Our task concerns Ba2N (R-3m). We look for the biaxial strain in the (0001) plane at which its density of states near the Fermi level is 0.489 states/eV per atom, within 0.005 states/eV per atom. The calculations use r2SCAN+D4 and run in VASP. All structures had been relaxed in advance. That relaxation used r2SCAN, a different method. Keep in mind that only a few settings are available. They are -2.4, -1.2, 0, +1.2 and +2.4 %.

Our starting point is 0 %. There the calculation gives 0.515 states/eV per atom. We are too high. A single run cannot show the right direction. The second run, at −1.2 %, gives 0.539 states/eV per atom.

A linear estimate from the last two runs points to about +1.3 %. We cannot use that exact value. The closest setting is +1.2 %, and it gives 0.491 states/eV per atom. This is within the tolerance. So the search stops here.